## Target Fermi velocity within a set of crystals that contain hydrogen

Goal: find which of 8 crystals that contain hydrogen has a Fermi velocity of 2.2 ×10⁵ m/s, within 0.3 ×10⁵ m/s. Candidates are calculated one at a time with PBEsol in FLEUR. All calculations use structures relaxed with r2SCAN. The mean atomic mass of each candidate is already known:

| candidate | mean atomic mass (u) |
|---|---|
| HfH2 (I4/mmm) | 60.2 |
| LiCdH2 (P4/mmm) | 30.3 |
| NbH (I4/mmm) | 47.0 |
| ZnAgH2 (P4/mmm) | 43.8 |
| TiH2 (fluorite) | 16.6 |
| VH (rock salt) | 26.0 |
| TiH2 (I4/mmm) | 16.6 |
| LuH2 (fluorite) | 59.0 |

For crystals that contain hydrogen, earlier results link a higher mean atomic mass mostly to a higher Fermi velocity. The next candidate is chosen accordingly. We start with LiCdH2. Its Fermi velocity comes out as 8.8 ×10⁵ m/s. The result is above the target, so the next candidate has a lower mean atomic mass. TiH2 (fluorite), at 16.6 u, gives 1.9 ×10⁵ m/s. The target of 2.2 ×10⁵ m/s is met, and the search ends with this crystal.